# Candidate search for a specified minimum direct gap among crystals that contain aluminium

This search looked for a crystal among 13 crystals that contain aluminium whose minimum direct gap was 0.8 eV to within 0.2 eV. Each candidate was calculated separately with r2SCAN in GPAW 26.7.0. All structures used here had been relaxed beforehand with PBEsol.

For each candidate, the mean atomic mass was known beforehand:

```
candidate   structure  mean atomic mass (u)
TaAlO4          P-4m2                  45.3
LiAlH4          P-43m                   6.3
AlIn2N3         P-3m1                  49.8
AlInAu2S4      P222_1                  83.0
AlGa2InO6          R3                  37.7
AlCuTe2         I-42d                  86.4
Al2GaN3         P-3m1                  27.6
AlGa2Sb3        I-4m2                  88.6
AlNO4          P3_121                  17.5
Na2AlGaO4       P-3m1                  25.8
Al2GaInS6          Pm                  43.1
TaAlGe2O6       Fm-3m                  44.9
Al2Ga4AsP5         Cm                  46.9
```

Earlier results for crystals that contain aluminium showed that those with a higher mean atomic mass mostly had a smaller minimum direct gap. This guided the choice of candidates. The first calculation, for TaAlGe2O6, gave 2.4 eV. The result was above the target, so the next candidate had a higher mean atomic mass. This was AlInAu2S4 (83.0 u), which gave 1.1 eV. The value was too high. The search moved to a higher mean atomic mass with AlCuTe2 (86.4 u), which gave 1.7 eV. With AlCuTe2, the value went the wrong way despite the rule of thumb, so mean atomic mass was not the only factor. The search was continued. To bring the value down toward the target, AlGa2Sb3 was taken next for its higher mean atomic mass of 88.6 u. The result was 0.8 eV. This crystal was accepted as the one sought, which ended the search.